This entry looks for the biaxial strain in the (001) plane at which GaP (zinc blende) has a minimum direct gap of 1.359 eV, within 0.010 eV. The runs use WC+SOC in GPAW. The geometries used here come from an earlier relaxation with PBE. The choice of setting is limited to -1, -0.5, 0, +0.5 and +1 %.

Starting at 0 % gives a value of 1.508 eV. This is too high. One run does not show which way to go, so a second run is made at -1 %. It gives 1.567 eV. The value moved away from the target. The search turns to +0.5 %, on the other side. The result is 1.438 eV. A straight line through the last two runs reaches the target at about +1.42 %. The nearest available setting is +1 %. It gives 1.363 eV. The result meets the target within the tolerance. No further runs are needed.